Among 13 crystals that contain bismuth, the search is for a crystal with a maximum zone-centre phonon frequency without LO shift of 388.9 cm⁻¹, allowing 9.0 cm⁻¹. Each candidate's maximum zone-centre phonon frequency without LO shift is computed in turn with PET-MAD-S 1.6+D3(BJ) in UPET.

Previous calculations have established the mean nearest-neighbour distance of all the candidates, which are summarised in the table below.

| candidate | structure | mean nearest-neighbour distance (Å) |
|---|---|---|
| Bi2TeSeS | R3m | 2.9457 |
| Li2VBiO6 | R3 | 1.8796 |
| Bi4Te3S3 | C2/m | 2.8617 |
| NbIr2BiS8 | Pmn2_1 | 2.4082 |
| Bi4TeSe5 | Cm | 2.9102 |
| BiAsTeSe2 | R3m | 2.8000 |
| BiSb3Te3S3 | Cm | 2.6603 |
| TaNbBi2 | Imm2 | 2.8496 |
| CuBiSbCl | P3m1 | 2.5511 |
| Li2LaBiS4 | C2/m | 2.6831 |
| Li2InBiS4 | C2/m | 2.6322 |
| Al2InBi3 | I-4m2 | 2.7743 |
| Bi2Sb2Te5Se | R3m | 3.0157 |

For crystals that contain bismuth, earlier work suggests a general tendency: where the mean nearest-neighbour distance is larger, the maximum zone-centre phonon frequency without LO shift is mostly lower. The search makes use of this.

The search starts with Li2InBiS4, which gives 292.6 cm⁻¹. Too low, then. Moving to a smaller mean nearest-neighbour distance leads to NbIr2BiS8 (2.4082 Å), for which the calculation returns 395.1 cm⁻¹. This crystal fulfils the requirement, and no further candidates need to be examined.